Which of 10 crystals of space group Immm has a bulk modulus of 65 GPa, within 7 GPa? We calculate the bulk modulus for one candidate at a time, with MACE-MPA-0 in MACE. Earlier calculations give the mean nearest-neighbour distance of each candidate. The table lists them.

```
candidate   mean nearest-neighbour distance (Å)
YSc2Sb3                                   2.959
Co4NiSi10                                 2.317
CoNi5Pt2                                  2.584
IrRu3O8                                   1.979
Y3As2P                                    2.873
Nb2NiSi2                                  2.421
Y2ScSb3                                   3.023
Co2Ni3Si10                                2.322
Hf3Ti2C5                                  2.239
TaNbRu2O8                                 2.018
```

Earlier results for crystals of space group Immm show that those with a larger mean nearest-neighbour distance mostly have a lower bulk modulus. We use this to guide the choice.

We start with Y3As2P. The result is 80 GPa.

We need a lower value, so we move to a larger mean nearest-neighbour distance. YSc2Sb3 has 2.959 Å and gives 63 GPa.

This is within the tolerance of the target, and the search stops after two runs.